Finding the strain along [001] under uniaxial stress that gives LuScTa2O8 (P2) the wanted mean nearest-neighbour distance

The goal is a mean nearest-neighbour distance of 1.9574 Å for LuScTa2O8 (P2), within 0.0005 Å. We vary the strain along [001] under uniaxial stress and calculate each setting with MACE-MPA-0+D3(BJ) in MACE. We pick the answer from -3, -2, -1 and 0 %, because those are the only settings we can run.

Starting at 0 %, we obtain 1.9665 Å.

The current value is too high. Physics tells us that stretching a crystal usually moves its atoms apart. On that basis we pick −1 % next and get 1.9633 Å.

Fitting a straight line to the last two runs puts the target near −2.8 %. We take −3 %, the closest setting, which yields 1.9574 Å.

That is within the tolerance, so no further runs are needed.